Using PET-OMat-S in UPET 0.3.1, we look for the pressure that brings the volume per atom of Pt2Si (I4/mmm) to 15.439 Å³, within 0.030 Å³. Keep in mind, though, that runs are possible at 0, 2, 4, 6 and 8 GPa and nowhere in between.

We start at 6 GPa, which gives 15.313 Å³. What we have so far is too low. Physics helps here: pressure lowers the volume per atom. Following that, the next setting is 4 GPa, and it gives 15.449 Å³. That meets the target. At 4 GPa we have 15.449 Å³, and it took two runs to get there.